Which of 17 crystals of 5 elements has a longitudinal speed of sound of 6.2 km/s within 0.1 km/s? Candidates calculated in turn with PET-MAD-S 1.6 using UPET. From earlier calculations, mean nearest-neighbour distance is already available for each candidate:

```
candidate              mean nearest-neighbour distance (Å)
GaIn2Cu3Se3S3 (P31m)                                 2.370
BaSrZn2N2F2 (P4mm)                                   2.293
ZnAg2SnSe3S (Cm)                                     2.453
Y3ScGaInN6 (Cm)                                      2.238
Cu3AgGe4P4S4 (R3m)                                   2.235
ZnCu3SiSn3P8 (C2)                                    2.313
AlGaInAsP2 (Pmm2)                                    2.414
Mg2GaAgSe2S2 (Pmn2_1)                                2.391
Mg3ZnSi2Sn2N8 (C2)                                   1.878
AlGaIn2SbAs3 (Pm)                                    2.539
AlIn4SbAsP3 (Pm)                                     2.556
CdCu2SnSe2S2 (C2)                                    2.382
Al2In8Sb3AsP6 (Pm)                                   2.566
Ta2WMoCN (Pm)                                        2.132
Lu4AlGaIn4N10 (Pm)                                   2.266
AlGaIn2SbAs3 (Amm2)                                  2.548
InCd2SbS4Br2 (Cm)                                    2.590
```

The choice of candidates relies on earlier results for crystals of 5 elements, in which a larger mean nearest-neighbour distance has mostly come with a lower longitudinal speed of sound.

Start with AlGaIn2SbAs3 (Amm2): 4.3 km/s.

This is too low, so the next candidate has a smaller mean nearest-neighbour distance: Y3ScGaInN6, with 2.238 Å. It gives 6.1 km/s.

This is the crystal sought. Search closed.